Runs with WC in GPAW 26.7.0 are made on 14 films that contain silicon, one candidate at a time, to find one with an ionisation energy of 7.76 eV to within 0.10 eV. The geometries used here come from an earlier relaxation with PBE. For each candidate, the band gap from previous calculations is listed below.

| candidate | crystal structure | film | band gap (eV) |
|---|---|---|---|
| SiO2(001) | P4_12_12 | 5.3 Å | 3.658 |
| SiSnSeO3(100) | – | 9 Å, Se at the surface | 0.455 |
| Si3N4(0001) | P6_3/m | 5.9 Å | 2.257 |
| Si5Se2O8(0001) | – | 9 Å, Se at the surface | 2.356 |
| Si2GeC(100) | Pmn2_1 | 3.4 Å | 0.804 |
| SiC(10-10) | P6_3mc | 10.7 Å, H-capped | 2.482 |
| SiGe4(100) | C2/m | 11.6 Å, H-capped | 0.827 |
| SnSiO4(100) | – | 9 Å, O at the surface | 1.661 |
| MgSiO3(001) | – | 7 Å, O at the surface | 3.287 |
| Si2GeN4(010) | P2_1/m | 7.5 Å | 0.925 |
| Mg3Si3Se2O7(001) | – | 7 Å, Se at the surface | 0.974 |
| CdSiN2(11-20) | R3m | 9.5 Å | 0.333 |
| Si5S2O8(0001) | – | 9 Å, S at the surface | 2.849 |
| Mg3Si3S2O7(001) | – | 7 Å, S at the surface | 1.681 |

The choice is steered by earlier results for films that contain silicon, in which band gap and ionisation energy mostly rise together, a larger band gap going with a higher ionisation energy.

Starting with Mg3Si3S2O7(001): 6.01 eV.

Since that is too low, SiO2(001) is run next for its larger band gap (3.658 eV). It gives 7.74 eV.

This is the crystal we were looking for, so the search stops here.